**Tuning the density of ZnSnO3 (R3c) by biaxial strain in the (11-20) plane**

At which biaxial strain in the (11-20) plane does the density of ZnSnO3 (R3c) reach 6.446 g/cm³, within 0.010 g/cm³? Calculations with PBEsol in CP2K answer the question. Calculations are available only at 0, +1, +2 and +3 %.

The search begins at 0 %, which gives 6.601 g/cm³. The value found up to this point is too high. Stretching a crystal usually lowers its density, so the search moves to +2 %, where the result is 6.453 g/cm³. That is close enough to the target of 6.446 g/cm³, and the search stops here.